Finding a crystal with the right longitudinal speed of sound among crystals of space group R3 that contain germanium

Let's find a crystal among 13 crystals of space group R3 that contain germanium whose longitudinal speed of sound is 6.044 km/s, within 0.100 km/s. We run MACE with MACE-MPA-0 on one candidate at a time. Here is the volume per atom for each candidate, known from earlier calculations:

| candidate | volume per atom (Å³) |
|---|---|
| Pt3RuSi3Ge | 14.4 |
| Ru8SiGe7 | 14.5 |
| Ru4Si3Ge | 13.6 |
| Co8Si7Ge | 10.9 |
| Al3Pd3PtGe | 14.8 |
| MgGeSn2O6 | 12.7 |
| Si5Ge2PbC4 | 14.9 |
| Zn4SiGe3O12 | 9.6 |
| Ni3RuSi3Ge | 12.1 |
| Ni8Si7Ge | 11.4 |
| MgCdGeSnO6 | 11.3 |
| ZnCdGePbO6 | 12.3 |
| Nb2GeO6 | 14.1 |

We can use a trend from earlier results: among crystals of space group R3 that contain germanium, when the volume per atom goes up, the longitudinal speed of sound mostly goes down. So when the longitudinal speed of sound should be lower, we pick a candidate whose volume per atom is larger.

We start with Ru8SiGe7, and its longitudinal speed of sound comes out as 5.492 km/s. As the result falls short of the target, Ru4Si3Ge, with a smaller volume per atom of 13.6 Å³, is calculated next and gives 6.041 km/s. That matches the target of 6.044 km/s, and we can stop after two runs.